Finding the biaxial strain in the (100) plane that gives PbTiO3 (P4mm) the wanted maximum zone-centre phonon frequency without LO shift

We want the biaxial strain in the (100) plane at which PbTiO3 (P4mm) has a maximum zone-centre phonon frequency without LO shift of 645.9 cm⁻¹, within 2.0 cm⁻¹. The calculations for this are done with PBEsol in VASP. We can only run the calculations at the following settings: -1.5, -0.75, 0, +0.75 and +1.5 %. Values in between are not available.

The first run, at +1.5 %, gives 674.2 cm⁻¹. Here is what we know so far: the first run used the end of the range, and its value is too high. The remaining settings all lie on one side of it. Trying 0 % next, we get 653.1 cm⁻¹. Following a straight line through the last two runs, the target should be at about −0.51 %. So we try −0.75 %, the nearest available setting, and get 644.6 cm⁻¹. Good, that lies within the tolerance of the target value. The search ends here.